### Looking through films that contain titanium for a set value of electron affinity

Using PBE+U in SIESTA 5.4.2, we go through 8 films that contain titanium one at a time, looking for an electron affinity of 3.485 eV within 0.100 eV. Before these calculations, the crystal structures were relaxed with a different method, PBEsol.

From earlier calculations we already know the band gap of each candidate:

| candidate | crystal structure | film | band gap (eV) |
|---|---|---|---|
| HfTiO4(110) | C2/m | 7.2 Å | 3.85 |
| TiGeO4(010) | Cmmm | 6.4 Å | 2.21 |
| ZrTiO4(010) | P2_1/m | 7.7 Å | 4.01 |
| Ti5S2O8(001) | – | 12 Å, S at the surface | 1.24 |
| Ti5Se2O8(001) | – | 12 Å, Se at the surface | 0.75 |
| Sr2HfTiO6(100) | I4/m | 11.2 Å | 3.28 |
| TiO2(010) | Pbca | 9.2 Å | 3.07 |
| Sr2ZrTiO6(100) | I4/m | 11.2 Å | 3.22 |

The choice is guided by earlier results for films that contain titanium, in which those with a larger band gap mostly have a smaller electron affinity.

First up is Ti5Se2O8(001), with an electron affinity of 5.264 eV.

The value is too high. Going to a larger band gap, the next candidate is TiGeO4(010) at 2.21 eV, giving 5.512 eV.

Contrary to the tendency, the result for TiGeO4(010) moves away from the target. Other factors besides the band gap matter, and we go on. Since the result is above the target, we pick ZrTiO4(010), with a larger band gap of 4.01 eV. Result: 3.229 eV.

A straight line through the last two results puts the target at a band gap of about 3.81 eV. Of those left, HfTiO4(110) comes nearest (3.85 eV), and it gives 3.426 eV.

This is the crystal we were looking for, found after four runs.